To find the strain along [001] under uniaxial stress that gives VMo3P4 (Pmm2) a density of 6.765 g/cm³ (within 0.006 g/cm³), we ran a series of PET-MAD-S 1.6 calculations in UPET. Keep in mind that the calculations are available at 0, +1, +2 and +3 % and at no other settings.

We start at +3 %. This gives 6.685 g/cm³. At this point the result is too low. It is known that stretching a crystal usually lowers its density. Following that, the next run uses +2 %, and the value there is 6.723 g/cm³. Fitting a straight line to the last two runs gives about +0.9 %. The nearest available setting, +1 %, yields 6.761 g/cm³. This falls inside the tolerance, so no further runs are needed. In total the search took three runs.